## Searching crystals that contain magnesium for a given minimum direct gap

This search runs through 10 crystals that contain magnesium one by one. It stops at a minimum direct gap of 3.511 eV, within 0.060 eV. All calculations use HSE03 in VASP 6.6.1. Before these calculations, each structure was relaxed with PBEsol.

The table below gives the known mean atomic mass of each candidate.

| candidate | mean atomic mass (u) |
|---|---|
| Mg8Se3S5 (P3m1) | 36.98 |
| Mg2TeSe (R3m) | 63.80 |
| Mg5ZnO6 (P-3m1) | 23.57 |
| MgZn3O4 (P3m1) | 35.56 |
| MgSe (wurtzite) | 51.64 |
| MgZnSe2 (P3m1) | 61.91 |
| Mg2CdS3 (I-4m2) | 42.87 |
| MgSc2S4 (spinel) | 34.64 |
| MgGeN2 (Pna2_1) | 31.24 |
| MgCdSe2 (P-6m2) | 73.66 |

The choice is guided by earlier results for crystals that contain magnesium. There, a higher mean atomic mass usually means a smaller minimum direct gap. The search starts with Mg2CdS3. The result is 3.354 eV. The result is too low. Next is Mg8Se3S5, with a lower mean atomic mass (36.98 u). It gives 3.472 eV. This crystal fits the requirement. No further candidates are needed.